## Finding a crystal among crystals that contain lead that has the wanted mean nearest-neighbour distance

Question: which of 9 crystals that contain lead reaches a mean nearest-neighbour distance of 2.896 Å, to within 0.040 Å? Candidates are run one after another with LDA in VASP 6.6.1. The candidates and their known values of mean atomic mass are listed below.

| candidate | structure | mean atomic mass (u) |
|---|---|---|
| AlPb2BiO6 | P4/mmm | 74.6 |
| SnPb3 | P3m1 | 185.1 |
| Sr2ZrPbO6 | Fm-3m | 57.0 |
| CsPbBrCl2 | P4/mmm | 98.2 |
| Fe2SnPbO6 | P4/mmm | 53.4 |
| ZnPb2SeS2 | Cm | 103.8 |
| PbSnS2 | R-3m | 97.5 |
| HfPbBi2O6 | R3 | 90.0 |
| Sn2Pb2TeSeS2 | P4/mmm | 115.3 |

Earlier results for crystals that contain lead show that those with a higher mean atomic mass mostly have a larger mean nearest-neighbour distance. This helps decide which candidate to try next.

1. A first calculation for HfPbBi2O6 gives a mean nearest-neighbour distance of 2.158 Å.
2. The result is below the target, so the next candidate should have a higher mean atomic mass. SnPb3, with 185.1 u, comes out at 2.905 Å.

That fits, so the search stops with this crystal.